## Si2GeO6 (C222): volume per atom against biaxial strain in the (001) plane

Runs in UPET with PET-MAD-S 1.6 are used to find the biaxial strain in the (001) plane at which the volume per atom of Si2GeO6 (C222) comes to 14.68 Å³, to within 0.02 Å³. Calculations are limited to -1.6, -0.8, 0, +0.8 and +1.6 %.

The first run, at 0 %, gives 14.52 Å³. So far the result is too low. It is known that stretching a crystal usually gives it more volume. The search therefore moves to +1.6 %, which gives 14.69 Å³. That meets the target of 14.68 Å³ within the tolerance, so no further runs are needed. Interpolated between runs, the value would be exactly 14.68 Å³ at about +1.506 %.